Films with (11-20) faces: locating a crystal with a chosen surface energy

This search covers 10 films with (11-20) faces. We seek a surface energy of 0.8 J/m² within 0.1 J/m². Each candidate is calculated in turn with PBE in GPAW 26.7.0.

The mean nearest-neighbour distance of the candidates, from earlier calculations, is listed below.

| candidate | crystal structure | film | mean nearest-neighbour distance (Å) |
|---|---|---|---|
| CaGa2GeTe(11-20) | P6_3mc | 8.5 Å | 2.69 |
| Ga2InAs3(11-20) | P3m1 | 6.3 Å | 2.52 |
| TiSi3C4(11-20) | P3m1 | 4.7 Å | 1.85 |
| BaHfCCl(11-20) | R3m | 7.1 Å | 2.38 |
| MgCdSeS(11-20) | R3m | 6.3 Å | 2.47 |
| CaGe2(11-20) | CdI2 type | 18.3 Å | 2.72 |
| HgCdTe2(11-20) | P3m1 | 11.7 Å | 2.82 |
| WSiC2(11-20) | R3m | 9.3 Å | 1.91 |
| NaGeN(11-20) | P6_3mc | 6.2 Å | 2.04 |
| ZnSnAs2(11-20) | P3m1 | 6.3 Å | 2.52 |

This trend holds for films with (11-20) faces in earlier results: a larger mean nearest-neighbour distance mostly means a lower surface energy. It guides the next choice.

1. First, CaGe2(11-20): the surface energy is 0.6 J/m².
2. Below the target, the search moves to a smaller mean nearest-neighbour distance and takes CaGa2GeTe(11-20) (2.69 Å). This gives 0.5 J/m².
3. CaGa2GeTe(11-20) breaks the rule of thumb. Its result lies further from the target. Other factors besides mean nearest-neighbour distance matter. The search continues. Since the value is too low, we try Ga2InAs3(11-20). Its mean nearest-neighbour distance of 2.52 Å is smaller. The result is 0.5 J/m².
4. Since this is too low, a crystal with a smaller mean nearest-neighbour distance is taken next: BaHfCCl(11-20), with a mean nearest-neighbour distance of 2.38 Å, which gives 0.6 J/m².
5. The last two results suggest, by a linear estimate, a mean nearest-neighbour distance of about 2.10 Å. NaGeN(11-20) is closest among those left, at 2.04 Å. It yields 0.8 J/m².

It meets the target within the tolerance. The search ends after five runs.